Using PBE+D3(BJ) in VASP 6.6.1, we searched for the pressure giving a density of 8.960 g/cm³ for ReMoSe4 (P-6m2), to within 0.020 g/cm³. The search was limited to the settings for which runs were possible, namely 0, 1, 2 and 3 GPa.

The first run, at 0 GPa, gave 8.528 g/cm³. The value was too low. Since pressure raises the density, the next run used 2 GPa, which gave 8.828 g/cm³. A straight line through the last two runs reached the target at about 2.9 GPa. The nearest available setting was 3 GPa, which gave 8.954 g/cm³. This was within the tolerance, and the search ended after three runs.